Among 8 crystals of space group P4/mmm, a crystal with a longitudinal speed of sound of 5.38 km/s is sought, with a tolerance of 0.05 km/s. Each candidate is calculated in turn, using SevenNet-l3i5 in SevenNet 0.13.0.

For all candidates, the mean atomic mass is known in advance. It is listed in the following table.

```
candidate  mean atomic mass (u)
RbLaZr2O6                    50
NaLaRu2O6                    46
BaSn2PbO6                    68
BaCaW2S6                     74
TaNbN2                       75
MnPt                        125
Mn2CoPd                      69
NbTeF2                       65
```

Earlier results for crystals of space group P4/mmm show that those with a higher mean atomic mass mostly have a lower longitudinal speed of sound. This guides the choice of candidates.

Beginning with NaLaRu2O6, the calculated longitudinal speed of sound is 6.11 km/s. Since the result is too high, Mn2CoPd is chosen next for its higher mean atomic mass of 69 u. It yields 5.39 km/s. This value is within the tolerance. The search thus ends after two runs with this crystal.